### Which of the crystals of space group P-1 reaches the wanted minimum direct gap

This section describes a search among 11 crystals of space group P-1 for a minimum direct gap of 0.555 eV, within a tolerance of 0.100 eV. Each candidate was calculated in turn with PBE+D3(BJ) as implemented in VASP. For each candidate, the volume per atom is already known from earlier calculations, as listed below.

| candidate | volume per atom (Å³) |
|---|---|
| TeI | 37.533 |
| NaH4C3N3O4 | 9.870 |
| As2Se3S11 | 22.426 |
| HgSbS3 | 25.571 |
| Hf3Se2S4 | 22.541 |
| Zr3Se2S4 | 22.763 |
| SbI3Cl8 | 31.753 |
| NaBH8O7 | 8.349 |
| MoTe4Br | 29.014 |
| Re3Se4Cl | 21.817 |
| Re3Te2Se2Br | 24.830 |

Earlier results for crystals of space group P-1 show that those with a larger volume per atom mostly have a smaller minimum direct gap. We use this to guide the choice of candidates.

A first calculation for NaBH8O7 gives 3.999 eV. Since the result is too high, we moved to a larger volume per atom and calculated SbI3Cl8 (31.753 Å³), obtaining 0.979 eV. Fitting a straight line to the last two results gives a volume per atom of about 35.039 Å³ for the target. The next candidate is TeI (37.533 Å³), the nearest one remaining, which gives 0.547 eV. The search is complete: this is the crystal being looked for.